Candidates are calculated one after another until one has a density of states near the Fermi level of 0.592 states/eV per atom, within 0.020 states/eV per atom. The pool holds 10 films with (001) faces. The method is revPBE in SIESTA. The following table shows the mean nearest-neighbour distance for each candidate. The values come from earlier calculations.

| candidate | crystal structure | film | mean nearest-neighbour distance (Å) |
|---|---|---|---|
| Sr2VO4(001) | I4/mmm | 6.4 Å | 2.160 |
| AuSn4(001) | Ccce | 10.0 Å | 2.875 |
| Cu2AuO6(001) | – | 7 Å, Cu at the surface | 2.028 |
| BaSrIrO4(001) | – | 13 Å, Sr at the surface | 2.228 |
| PdSn4(001) | Ccce | 9.8 Å | 2.753 |
| Ti2N(001) | rutile | 7.5 Å | 2.020 |
| Ba2IrO4(001) | – | 13 Å, Ba at the surface | 2.248 |
| Ni3PtSi4(001) | – | 11 Å, Pt at the surface | 2.318 |
| Ni3PdSi4(001) | – | 11 Å, Pd at the surface | 2.316 |
| BaIrPbO4(001) | – | 13 Å, Pb at the surface | 2.224 |

The choice of candidate follows a rule for films with (001) faces. In earlier results, a larger mean nearest-neighbour distance mostly came with a lower density of states near the Fermi level.

First, AuSn4(001) is calculated. It gives 0.486 states/eV per atom. The result falls short. Next comes PdSn4(001), with a smaller mean nearest-neighbour distance of 2.753 Å. The calculation gives 0.606 states/eV per atom. With this result the search is complete after two runs. This crystal is the answer.